Out of 15 crystals of three elements, we want one whose maximum zone-centre phonon frequency without LO shift comes to 671 cm⁻¹, with a tolerance of 20 cm⁻¹. The maximum zone-centre phonon frequency without LO shift is computed with MACE-MPA-0+D3(BJ) in MACE, one candidate after another.

From earlier calculations we already know the bulk modulus of every candidate. The values are collected here:

| candidate | structure | bulk modulus (GPa) |
|---|---|---|
| MgZn5O6 | Cm | 138.82 |
| Zn5Te3Se2 | Cm | 54.72 |
| ZrHf3O8 | R-3m | 254.23 |
| Mg3ZnSe4 | P3m1 | 52.67 |
| MoTeSe | R3m | 53.09 |
| Zr3HfO8 | Pm | 162.34 |
| Sb4Te3S3 | R3m | 36.29 |
| MgZn5O6 | P31m | 138.71 |
| BiSb3Se6 | Cm | 36.13 |
| Sn4SeS7 | P3m1 | 39.54 |
| SiTeO4 | Cmmm | 226.11 |
| Hg5Te3Se2 | Cm | 39.85 |
| YIn4N5 | Immm | 171.37 |
| Zr3GeO8 | Cmmm | 189.55 |
| NbAsO4 | P-1 | 49.78 |

Among crystals of three elements, a higher bulk modulus mostly goes with a higher maximum zone-centre phonon frequency without LO shift, according to earlier results. That helps us decide which candidate to try. We start with Sb4Te3S3, which gives 256 cm⁻¹. To bring the result up, we choose Zr3HfO8, whose bulk modulus of 162.34 GPa is higher. Its result is 676 cm⁻¹. With this result, the crystal we were after has been found.